The aim is to find, among 10 films with (11-20) faces, one with an ionisation energy of 5.81 eV, to within 0.04 eV. Candidates are calculated one after another with PBE, using VASP.

Earlier calculations give the following values of band gap for the candidates.

| candidate | crystal structure | film | band gap (eV) |
|---|---|---|---|
| GaIn2SbP2(11-20) | P3m1 | 8.5 Å | 0.9 |
| CdHgSeS(11-20) | P3m1 | 4.3 Å | 1.8 |
| Ga2SbAs(11-20) | R3m | 4.2 Å | 1.2 |
| Al5P3N2(11-20) | R3m | 7.2 Å | 1.6 |
| Al2PN(11-20) | P3m1 | 7.0 Å | 1.5 |
| Ba2ScTaS6(11-20) | R-3 | 10.6 Å | 0.9 |
| Cd3Te2Se(11-20) | P3m1 | 4.6 Å | 1.9 |
| AlGa3Sb2As2(11-20) | P3m1 | 8.4 Å | 1.1 |
| Ca2NCl(11-20) | P-3m1 | 5.4 Å | 0.5 |
| GaBP2(11-20) | P3m1 | 3.5 Å | 1.3 |

Among films with (11-20) faces, a larger band gap has mostly gone with a higher ionisation energy in earlier results. The search uses this to pick candidates. The first candidate is GaBP2(11-20), with an ionisation energy of 5.57 eV. Too low, so a larger band gap is wanted next. Al2PN(11-20), with 1.5 eV, gives 5.32 eV. Contrary to the rule of thumb, Al2PN(11-20) lands further from the target. The band gap is clearly not all that counts. We continue. Since the value lies below the target, we take CdHgSeS(11-20), whose band gap is larger at 1.8 eV. Its result is 5.81 eV. This crystal is the one that was looked for, so the search stops here.